To find where the film height of Sn2TeSe (single layer) equals 3.19 Å within 0.01 Å, we vary the biaxial strain in its plane and calculate each setting with PBEsol in VASP. We compute this quantity only at 0, +1, +2 and +3 %.

The first run, at 0 %, gives 3.22 Å.
Because the first run sits at an extreme setting and its value exceeds the target, every remaining candidate lies on one side. The next run uses +2 % and yields 3.16 Å.
From a linear estimate, the target lies at about +1.0 %. The nearest setting we can use is +1 %, and it yields 3.19 Å.
This result lies within the tolerance, and the search ends.